For TaNbP2 (Imm2), which share of P replaced by N brings the density to 10.626 g/cm³? We accept a result within 0.100 g/cm³. Calculations are done with PET-MAD-S 1.6, using UPET. The setting is limited to a fixed set. It can take 0, 25, 50, 75 and 100 %, and nothing in between.

We start at 0 %. The result is 8.796 g/cm³.

As the first run was made at an end of the range and fell short, there is just one direction left to explore. Trying 25 % gives 9.273 g/cm³.

A straight line through the last two runs reaches the target at about 96 %. The nearest available setting is 100 %. It gives 11.550 g/cm³.

The last two runs define a straight line. It meets the target at roughly 70 %. At 75 %, the nearest setting, we get 10.603 g/cm³.

This is within the tolerance. The search ends after four runs.